Screening crystals of space group Cm for a target density

To find a crystal among 12 crystals of space group Cm whose density equals 5.26 g/cm³ within 0.30 g/cm³, we calculated the density candidate by candidate using LDA in SIESTA.

Each candidate's mean atomic mass was known beforehand and is given in the table below.

| candidate | mean atomic mass (u) |
|---|---|
| TaNb3O10 | 44.26 |
| VWMo2SeO7 | 51.47 |
| Ga4AsN3 | 49.48 |
| Al4B3P7 | 25.51 |
| GaInTeSe | 97.78 |
| In4CuAg6Au | 113.92 |
| Hf2Ti2NbN5 | 61.57 |
| W2MoSe3S3 | 88.52 |
| In3Se2S | 89.08 |
| Pt3Se5S | 112.46 |
| Mg4GeSnSe4O4 | 47.75 |
| AlB4N5 | 14.03 |

The choice of candidates was guided by earlier results for crystals of space group Cm, in which a higher mean atomic mass mostly goes together with a higher density.

The initial calculation, for Al4B3P7, gives 2.63 g/cm³. The value falls short of the target, and we therefore selected Hf2Ti2NbN5, whose mean atomic mass of 61.57 u is higher. Its calculation gives 9.97 g/cm³. A straight line through the last two results puts the target at a mean atomic mass of about 38.43 u. Of the candidates left, TaNb3O10 comes nearest, with 44.26 u. It gives 5.44 g/cm³. This crystal is therefore the one sought, and the search ended after three runs.